### Target volume per atom of YZn (CsCl type) by varying the pressure

We searched for the pressure that brings the volume per atom of YZn (CsCl type) to 21.94 Å³ within 0.03 Å³, using r2SCAN in GPAW. Runs are available only at 0, 0.5, 1 and 2 GPa.

Starting at 0 GPa, we obtain 22.57 Å³.

So far the result is too high, and pressure lowers the volume per atom. The search therefore moves to 0.5 GPa, with 22.40 Å³.

A linear estimate from the last two runs puts the target at about 1.85 GPa, so we run the closest setting, 2 GPa, and get 21.93 Å³.

With 21.93 Å³ at 2 GPa, the target of 21.94 Å³ is met after three runs.

The runs described above, in sequence:

| pressure (GPa) | volume per atom (Å³) |
|---|---|
| 0 | 22.57 |
| 0.5 | 22.40 |
| 2 | 21.93 |